Which of 9 crystals that contain molybdenum has a minimum direct gap of 2.6 eV, within 0.1 eV? We calculate the minimum direct gap of one candidate at a time with r2SCAN+rVV10 in VASP 6.6.1.

The following table collects the formation energy of each candidate, as known from earlier calculations.

| candidate | formation energy (eV/atom) |
|---|---|
| W3MoSe8 (P-6m2) | -0.64 |
| WMoTe4 (Cm) | -0.19 |
| MoSeS (R3m) | -0.90 |
| WMoO6 (Pmn2_1) | -2.18 |
| WMoO6 (Pm) | -2.19 |
| Mo2TeSe3 (P3m1) | -0.62 |
| Mo4TeS7 (R3m) | -0.95 |
| MoTeSe (Cm) | -0.51 |
| WMo3Te5S3 (Cm) | -0.51 |

Among crystals that contain molybdenum, a higher formation energy mostly goes with a smaller minimum direct gap, according to earlier results. The search uses this to pick its next candidate.

For WMoO6 (Pm), the first candidate, the calculation returns 2.8 eV.

To bring the value down, we try WMoO6 (Pmn2_1), with a formation energy of -2.18 eV/atom, which is higher. It returns 2.6 eV.

With that, the search finds its crystal and ends.